To find which of 13 crystals that contain platinum reaches a density of states near the Fermi level of 0.27 states/eV per atom within 0.03 states/eV per atom, the candidates are calculated one after another with SIESTA at the revPBE level.

The mean atomic mass of every candidate is already known and is listed in the following table.

```
candidate	mean atomic mass (u)
PdPt (CsCl type)	150.75
CoNi2PtSi4 (Pm)	60.47
GaIn3Pt2 (P-4m2)	134.06
Ni2PtRuSi4 (Pm)	65.73
AlAgPtRu (F-43m)	107.75
Al2Pt (antifluorite)	83.01
Al2Pt (P4/mmm)	83.01
Ti2ZnPt (P4mm)	89.05
CoPdPt2Si4 (Pm)	83.48
NiPtRuSi6 (Imm2)	58.15
Pt2Ir2Si3Ge (Pm)	116.44
AlNiAgPt (F-43m)	97.16
Hf2ZnPt (P4mm)	154.36
```

Among crystals that contain platinum, earlier results indicate that a higher mean atomic mass mostly goes together with a higher density of states near the Fermi level, which served as a guide in selecting the next candidate.

The search starts with AlAgPtRu, for which the calculation gives 0.95 states/eV per atom.

Because the last value is too high, NiPtRuSi6 is chosen next for its lower mean atomic mass of 58.15 u, yielding 0.27 states/eV per atom.

As this result meets the target within the tolerance, this crystal is the one being looked for, and the search was complete after two runs.